**Screening crystals that contain silver by band gap**

The task is to find which of 11 crystals that contain silver has a band gap of 0.529 eV, to within 0.070 eV. Calculations with r2SCAN in the unnamed code give the band gap of one candidate at a time. Previous calculations fix the mean nearest-neighbour distance of every candidate. The table below gathers these results.

```
candidate    structure  mean nearest-neighbour distance (Å)
InAgAuPd          P3m1                                2.717
Ag2Pd7           P-31m                                2.771
AgInTe2          I-42d                                2.803
LiNbAgSbO6          R3                                2.012
MgAg2SnSe4       I-42m                                2.587
ScZrAg3Hg3          Pm                                2.913
Li2Al3AgTe6       P31m                                2.766
Al2AgAuS4          I-4                                2.331
Ag3Rh            P-6m2                                2.807
CuAgCl2           P3m1                                2.353
NiAg2Sn         P4/nmm                                2.713
```

The choice follows a trend from earlier results for crystals that contain silver: those with a larger mean nearest-neighbour distance mostly have a smaller band gap.

A calculation for NiAg2Sn, the first candidate, yields 0.000 eV. To raise the result, the next candidate is MgAg2SnSe4, whose mean nearest-neighbour distance of 2.587 Å is smaller. It gives 0.468 eV. This matches the target of 0.529 eV, and the search stops after two runs.